The task here is to find the biaxial strain in the (110) plane at which TiSiC2 (P-4m2) has a minimum direct gap of 0.30 eV, allowing 0.01 eV either way. The calculations use PBEsol in Quantum ESPRESSO 7.5. I can only run the calculation at the following settings: -2, -1, 0, +1 and +2 %.

A run at 0 % comes first, and it yields 0.36 eV.

That is too high, and a single run does not tell me which way to go, so I make a second run at +2 %. It gives 0.25 eV.

A linear estimate based on the last two runs gives about +1.1 %. Since +1 % is the nearest setting available, I run it and find 0.30 eV.

This is within the tolerance, so the search ends here.

The table below lists all the runs I have just described, in the order in which I made them.

| strain (%) | minimum direct gap (eV) |
|---|---|
| 0 | 0.36 |
| 2 | 0.25 |
| 1 | 0.30 |